### The hunt for a set shear modulus among crystals that contain tellurium

Calculations with PET-OMAD-S in UPET are made one candidate at a time, to find which of 12 crystals that contain tellurium has a shear modulus of 23.37 GPa, within 0.70 GPa.

Previous calculations supply the mean nearest-neighbour distance for all of the candidates, collected here.

```
candidate          mean nearest-neighbour distance (Å)
Na5Li3Te4 (P-43m)                                 3.01
Zn5CdTe3S3 (P3m1)                                 2.44
NaAgTe (P4/nmm)                                   2.98
Zn2TeSe (P3m1)                                    2.49
Li2AlGaTe4 (I-4)                                  2.65
Zn4TeSeS2 (Pm)                                    2.37
In2Ag2Te3S (C2)                                   2.60
HgCdTe2 (P6_3mc)                                  2.82
Zn6Te2SeS3 (P31m)                                 2.39
CdHg4Te4Se (R3m)                                  2.77
Zn4CdTe5 (R3m)                                    2.65
Tl2Bi2TeSe3 (Cm)                                  3.01
```

A useful pattern holds for crystals that contain tellurium in earlier results: a larger mean nearest-neighbour distance mostly comes with a lower shear modulus.

A calculation for Na5Li3Te4 opens the search and yields 9.33 GPa. To bring the value up, a crystal with a smaller mean nearest-neighbour distance is chosen: In2Ag2Te3S, at 2.60 Å. It gives 13.87 GPa. Since the value is below the target, Zn4TeSeS2 follows, its mean nearest-neighbour distance of 2.37 Å being smaller. It returns 27.36 GPa. By a linear estimate from the last two results, the target lies near a mean nearest-neighbour distance of 2.44 Å. The closest remaining candidate is Zn5CdTe3S3, at 2.44 Å, which yields 23.26 GPa. That matches the target of 23.37 GPa, so this crystal is the one sought.